Searching among films that contain calcium for a given surface energy

One at a time, candidates from 14 films that contain calcium are calculated with MACE-MPA-0 in MACE, until one shows a surface energy of 0.280 J/m² within 0.020 J/m².

Earlier calculations give the mean nearest-neighbour distance of each candidate, as listed below.

```json
[
  {"candidate": "CaBi2(001)", "crystal structure": "Cmcm", "film": "11.3 Å", "mean nearest-neighbour distance (Å)": 3.229},
  {"candidate": "CaBe2Ge2(100)", "crystal structure": "P4/nmm", "film": "8.1 Å", "mean nearest-neighbour distance (Å)": 2.474},
  {"candidate": "SrCaTe2(110)", "crystal structure": "P4/mmm", "film": "16.2 Å", "mean nearest-neighbour distance (Å)": 3.231},
  {"candidate": "CaMg2Bi2(0001)", "crystal structure": "P-3m1", "film": "15.2 Å", "mean nearest-neighbour distance (Å)": 2.967},
  {"candidate": "SrCa2BiP(110)", "crystal structure": "P4/mmm", "film": "12.3 Å", "mean nearest-neighbour distance (Å)": 2.910},
  {"candidate": "SrCaTi2O6(100)", "crystal structure": "I-42m", "film": "10.9 Å", "mean nearest-neighbour distance (Å)": 1.994},
  {"candidate": "BaCaGa4P4(11-20)", "crystal structure": "P-3m1", "film": "7.9 Å", "mean nearest-neighbour distance (Å)": 2.481},
  {"candidate": "CaFe2P2(101)", "crystal structure": "I4/mmm", "film": "7.1 Å", "mean nearest-neighbour distance (Å)": 2.348},
  {"candidate": "CaAg(001)", "crystal structure": "Cmcm", "film": "7.0 Å", "mean nearest-neighbour distance (Å)": 3.017},
  {"candidate": "CaGa2As2(11-20)", "crystal structure": "R-3m", "film": "6.1 Å", "mean nearest-neighbour distance (Å)": 2.540},
  {"candidate": "CaLi2GeO4(100)", "crystal structure": "I-42m", "film": "12.8 Å", "mean nearest-neighbour distance (Å)": 1.902},
  {"candidate": "Ca2BrN(11-20)", "crystal structure": "R-3m", "film": "7.3 Å", "mean nearest-neighbour distance (Å)": 2.478},
  {"candidate": "CaYAgGe(100)", "crystal structure": "C2/m", "film": "16.6 Å", "mean nearest-neighbour distance (Å)": 2.890},
  {"candidate": "CaNi2As2(100)", "crystal structure": "I4/mmm", "film": "4.1 Å", "mean nearest-neighbour distance (Å)": 2.407}
]
```

For films that contain calcium, earlier results suggest that the surface energy is mostly lower where the mean nearest-neighbour distance is larger. The choice of candidates follows this trend.

Starting with CaFe2P2(101), the surface energy comes out at 1.616 J/m². Too high, so SrCaTe2(110) is tried next, with a larger mean nearest-neighbour distance of 3.231 Å. Its result is 0.292 J/m². With this result the target is met, and the search among the crystals is complete.